### Identifying a crystal with a target Young's modulus among crystals of space group Imm2

Which of 12 crystals of space group Imm2 has a Young's modulus of 348 GPa, within 10 GPa? We calculated the Young's modulus with PET-OMat-S in UPET 0.3.1, one candidate at a time.

The following table gives the mean nearest-neighbour distance of the candidates, taken from earlier calculations.

| candidate | mean nearest-neighbour distance (Å) |
|---|---|
| Hf3VN4 | 2.194 |
| Al2InAsP2 | 2.432 |
| TaNbBi2 | 2.885 |
| YZr2Al3Ni3 | 2.597 |
| TaCrP2 | 2.412 |
| CoNiRu | 2.505 |
| Al7As6P | 2.454 |
| Al2GaAsN2 | 2.026 |
| ZrHf2V | 2.802 |
| TiTaN2 | 2.192 |
| In2AuSb3 | 2.753 |
| Al2In3Sb3As2 | 2.685 |

Among crystals of space group Imm2, a larger mean nearest-neighbour distance has mostly been found together with a lower Young's modulus in earlier results, and the selection of candidates was guided accordingly. The calculation for Al2In3Sb3As2, taken first, gives 62 GPa. To raise the result, we selected a crystal with a smaller mean nearest-neighbour distance: TiTaN2, at 2.192 Å. Its calculation yields 494 GPa. Fitting a straight line to the last two points, the target corresponds to a mean nearest-neighbour distance near 2.359 Å. TaCrP2, at 2.412 Å, is the nearest candidate left and yields 195 GPa. With the value below the target, the search moved to Hf3VN4, a crystal with a smaller mean nearest-neighbour distance (2.194 Å), which gives 355 GPa. This agrees with the target of 348 GPa within the tolerance, so this crystal is the one sought, identified after four runs.